This search varies the share of Zn replaced by Mn for ZnCdO2 (Cm). The target mean nearest-neighbour distance is 2.081 Å, within 0.001 Å. Each run is a calculation with PBE in VASP. Runs are possible only at 0, 33.3, 66.7 and 100 %.

The search starts at 33.3 %. The result is 2.061 Å. The result lies below the target. A second run at 100 % is needed to find the direction. It gives 2.081 Å. This lies within the tolerance. The search is complete after two runs.